Here we look for a pressure that brings the volume per atom of BN (wurtzite) to 5.49 Å³. The tolerance is 0.02 Å³. The runs use PBEsol in the unnamed code. Keep the available settings in mind. They are -2, -1, 0, 0.9, 2.1, 9, 15, 22.5 and 30 GPa, and nothing in between.

The first try is at 9 GPa, and it gives 5.75 Å³. The last value was too high. Since pressure lowers the volume per atom, the right move is toward 22.5 GPa. The result there is 5.57 Å³. A straight line through the last two points meets the target at roughly 28.50 GPa. So we try 30 GPa next. The result is 5.49 Å³. That falls within the tolerance. We are done after three runs.